The question was at which strain along [001] under uniaxial stress the volume per atom of SrLi2Ta2O7 (I4/mmm) would reach 12.21 Å³, within 0.02 Å³, and we answered it with PBE calculations in CP2K 2026.2. Only the settings -1.5, 0, +1.5 and +3 % are admissible for the calculations.

At 0 %, the starting point, the calculation gave 12.09 Å³. Since stretching a crystal usually gives it more volume, and our value was too low, we went to +3 % next. It came out at 12.34 Å³.

The linear estimate from the last two runs put the target at about +1.4 %, so we went to +1.5 %, the nearest available setting. That gave 12.21 Å³. This result was close enough to the target of 12.21 Å³, and the search ended after three runs.

The runs we described are gathered here in the order in which we carried them out.

| strain (%) | volume per atom (Å³) |
|---|---|
| 0 | 12.09 |
| 3 | 12.34 |
| 1.5 | 12.21 |